## Search among crystals that contain molybdenum for a specified maximum atomic spin moment

This entry records the search for a crystal, among 12 crystals that contain molybdenum, with a maximum atomic spin moment of 1.415 μB, within 0.090 μB. The maximum atomic spin moment is calculated with PBE in VASP, one candidate at a time. The calculations start from structures that had already been relaxed at the PBEsol level.

The following table lists the density of states near the Fermi level of the candidates, taken from previous calculations.

\begin{tabular}{lrr}
\hline
candidate & structure & DOS within 0.2 eV of the Fermi level (states/eV per atom) \\
\hline
Ti2Cr2MoN5 & R3m & 0.585 \\
FeMoB2 & Pmc2\_1 & 0.602 \\
CrMoSi2 & P2\_1 & 0.777 \\
ZnFeCuMo & P4mm & 0.606 \\
CoCuAgMo & F-43m & 1.038 \\
In2FeCu4Mo & R-3m & 0.818 \\
Ag6Mo & Fm-3m & 0.471 \\
Mn3Zn4Mo & P4/mmm & 0.539 \\
Li7Mo & Fm-3m & 0.469 \\
Co3Mo & Cu3Au type & 0.760 \\
InFeCuMo & P4mm & 0.779 \\
NbV2MoS6 & R3 & 0.620 \\
\hline
\end{tabular}

The search is guided by earlier results for crystals that contain molybdenum: in these, a higher density of states near the Fermi level is mostly accompanied by a smaller maximum atomic spin moment.

For the first candidate, Ag6Mo, the calculation yields 2.996 μB.

That is too high, so the next candidate has a higher density of states near the Fermi level: Co3Mo, at 0.760 states/eV per atom. It gives 0.292 μB.

From the last two results, a linear estimate suggests a density of states near the Fermi level of about 0.640 states/eV per atom. The nearest candidate still available is NbV2MoS6, with a density of states near the Fermi level of 0.620 states/eV per atom. It returns 0.715 μB.

This lies below the target. With its lower density of states near the Fermi level of 0.539 states/eV per atom, Mn3Zn4Mo is calculated next and gives 3.112 μB.

The straight line defined by the last two results meets the target at a density of states near the Fermi level of approximately 0.596 states/eV per atom. The next calculation is therefore for FeMoB2, whose density of states near the Fermi level of 0.602 states/eV per atom is the closest available, and it gives 1.459 μB.

The result is within the tolerance, and the search ends with this crystal.